The question here is which strain along [100] under uniaxial stress brings the band gap of BN (Fmm2) to 3.245 eV, within 0.007 eV. We answer it with LDA (VWN) calculations in FLEUR MaX-R8.1. The crystal structures were relaxed beforehand with rev-vdW-DF2, a different method from the one used for these values. Runs are possible at -2.4, -1.2, 0, +1.2 and +2.4 %, and at no other settings.

We start at 0 % and get 3.220 eV. The value is below the target, and it is not yet clear which way the setting should change. At +1.2 % the result is 3.247 eV. With this result inside the tolerance, the search is complete after two runs. Interpolated between the runs, the precise point for 3.245 eV lies near +1.11 %.